Which shear strain between [001] and [110] gives LiBr (rock salt) a minimum direct gap of 4.855 eV, within 0.009 eV? Runs with PBE in ABINIT settle it. The available settings are 0, +1.8, +3.6 and +5.4 %, and no others can be run.

The search starts at 0 %, with a result of 4.913 eV. Starting at the extreme setting left a value that is too high. Every remaining setting lies on one side. The next run uses +1.8 % and gives 4.856 eV. This is within the tolerance of the target, so the search ends.